## Matching the mean nearest-neighbour distance of CoGe (P2_13) to a target value through the pressure

Calculations with PBEsol in Quantum ESPRESSO are used to find the pressure at which CoGe (P2_13) has a mean nearest-neighbour distance of 2.3505 Å, to within 0.0008 Å. Calculations are available for 0, 2, 4, 6 and 8 GPa only.

Starting at 2 GPa, a value of 2.3546 Å is obtained. So far the value is too high. 6 GPa is tried next, since pressure usually brings the atoms closer together. It gives 2.3466 Å. A straight line through the last two runs reaches the target at about 4.1 GPa. The nearest available setting, 4 GPa, gives 2.3506 Å. The target is thus met within the tolerance after three runs.